At which biaxial strain in the (001) plane does Sc2InN3 (I4/mmm) reach a maximum zone-centre phonon frequency without LO shift of 569.69 cm⁻¹, within 0.90 cm⁻¹? This is determined by calculations with PET-MAD-S 1.6 in UPET. No runs are provided outside the set -1.5, -1, -0.5 and 0 %.

Run 1: −1.5 %, result 568.10 cm⁻¹. After the first run, at a boundary setting, the value fell short of the target. The search continues on the one remaining side with −1 %, which yields 572.48 cm⁻¹. The target 569.69 cm⁻¹ is bracketed but not met. The results for −1.5 % and −1 %, two neighbouring settings, both miss the tolerance. −1.5 % is the closer of the two, with 568.10 cm⁻¹. A linear fit through both results meets 569.69 cm⁻¹ at about −1.32 %.